**The volume per atom of Cs3AlF6 (Fm-3m) as a function of strain along [111] under uniaxial stress**

Our task is to find the strain along [111] under uniaxial stress that brings the volume per atom of Cs3AlF6 (Fm-3m) to 19.907 Å³, within 0.004 Å³. Each trial is a calculation with r2SCAN, run in the unnamed code. Only a fixed set of settings can be run: -1, 0, +1 and +2 %.

At 0 %, the starting point, the value comes out as 19.875 Å³. Here the result is too low. Since stretching a crystal usually gives it more volume, we can tell where to look rather than guess. The next run uses +1 %, and it yields 19.905 Å³. The result lies within the tolerance, so no further runs are needed.